The search ran over 12 films that contain oxygen, looking for an electron affinity of 4.211 eV within 0.100 eV. Candidates were calculated one after another with revPBE in SIESTA. The table below gave the band gap for every candidate, taken from earlier calculations.

| candidate | crystal structure | film | band gap (eV) |
|---|---|---|---|
| TiO2(001) | rutile | 5.9 Å | 2.7 |
| Ag6SO2(111) | – | 8 Å, S at the surface | 0.9 |
| Ag6SeO2(111) | – | 8 Å, Se at the surface | 0.9 |
| Ta2O5(010) | Pmmn | 6.6 Å | 1.8 |
| NaBiO2(001) | C2/c | 4.8 Å | 2.3 |
| In2O3(0001) | R-3c | 7.4 Å | 1.6 |
| Ag2O(111) | – | 8 Å, O at the surface | 0.7 |
| YTaO4(100) | I-4m2 | 6.0 Å | 1.7 |
| HfO2(100) | P4_2/nmc | 7.2 Å | 3.9 |
| HfGeO4(10-10) | P6_3mc | 5.2 Å | 1.2 |
| Nb2O5(100) | C2/m | 19.4 Å | 1.3 |
| TiSnO4(010) | – | 10 Å, O at the surface | 1.4 |

For films that contain oxygen, earlier results suggested that when the band gap was larger, the electron affinity was mostly smaller. That steered the choice.

We started with NaBiO2(001), which gave 2.187 eV.

To bring the value up, the next pick had a smaller band gap. It was Ag2O(111), whose band gap was 0.7 eV, and the result was 4.555 eV.

To bring the value down, the next pick had a larger band gap. It was Ag6SeO2(111), whose band gap was 0.9 eV, and the result was 4.356 eV.

Since the result was above the target, we moved to a larger band gap and took HfGeO4(10-10) (1.2 eV), which gave 4.198 eV.

So this was the crystal we had been looking for.